The question here is at which biaxial strain in the (0001) plane the minimum direct gap of Mg2TiGeO6 (R3) reaches 3.693 eV, within 0.020 eV, and calculations with r2SCAN+rVV10 in VASP are used to answer it. The crystal structures used here had been relaxed beforehand with PBEsol. The search is confined to the settings 0, +1.2, +2.4 and +3.6 %, since these are the only ones at which a run can be made.

A first calculation at 0 % yields 3.777 eV.

The search began at an end of the available settings, where the result proved too high. With every remaining option on the opposite side, the natural next step was +1.2 %, and it produced 3.707 eV. The result falls within the tolerance of the target, and the search is complete after two runs.